The aim is to find which of 10 films with (010) faces has an electron affinity of 3.13 eV to within 0.20 eV. Candidates are taken one at a time and calculated with PBE in SIESTA. All structures used here were first relaxed with PBEsol.

For each candidate, the band gap from earlier calculations is listed here.

```json
[
  {"candidate": "AlGa4SbAs4(010)", "crystal structure": "Cm", "film": "8.2 Å", "band gap (eV)": 0.986},
  {"candidate": "Ga2S3(010)", "crystal structure": "Cc", "film": "6.4 Å", "band gap (eV)": 2.070},
  {"candidate": "HfGeO4(010)", "crystal structure": "P2_1/m", "film": "7.8 Å", "band gap (eV)": 4.067},
  {"candidate": "HfO2(010)", "crystal structure": "P2_1/c", "film": "7.8 Å", "band gap (eV)": 2.228},
  {"candidate": "SrCaSi(010)", "crystal structure": "Pnma", "film": "9.8 Å", "band gap (eV)": 0.601},
  {"candidate": "Zn2SeS(010)", "crystal structure": "Cm", "film": "7.8 Å", "band gap (eV)": 2.642},
  {"candidate": "ZrGeO4(010)", "crystal structure": "Cmmm", "film": "10.0 Å", "band gap (eV)": 0.634},
  {"candidate": "Au2O3(010)", "crystal structure": "Fdd2", "film": "12.8 Å", "band gap (eV)": 0.210},
  {"candidate": "NbVO5(010)", "crystal structure": "Cm", "film": "7.4 Å", "band gap (eV)": 1.860},
  {"candidate": "AlGa2SbAs2(010)", "crystal structure": "Imm2", "film": "8.3 Å", "band gap (eV)": 0.816}
]
```

In films with (010) faces, as earlier results show, the electron affinity mostly decreases as the band gap becomes larger. This served as our guide in the search.

The search begins with Ga2S3(010). Its electron affinity is 3.77 eV.

Too high, so we move to a larger band gap. The candidate Zn2SeS(010) has 2.642 eV and gives 3.15 eV.

This is within the tolerance of the target value, so this crystal is the one we wanted and no further candidates need to be checked.